Search over biaxial strain in the (001) plane for a target in-plane stress of SrTiO3 (cubic perovskite)

The aim is an in-plane stress of -2.9 GPa for SrTiO3 (cubic perovskite), within 0.6 GPa, and the biaxial strain in the (001) plane needed for it is determined by calculation (PBE, ABINIT). Calculations can be carried out only at the following settings: -1.6, -0.8, +0.8 and +1.6 %.

A first run was made at +1.6 %, giving 5.2 GPa.

It is known that more stretching needs more tensile stress. As the current value is too high, +0.8 % is chosen for the next run, and a value of 2.7 GPa is obtained.

A linear estimate from the last two runs places the target near -0.99 %. The closest available setting is -0.8 %, where -2.9 GPa was obtained.

The value is accepted, since it falls within the tolerance of the target. The search ends after three runs.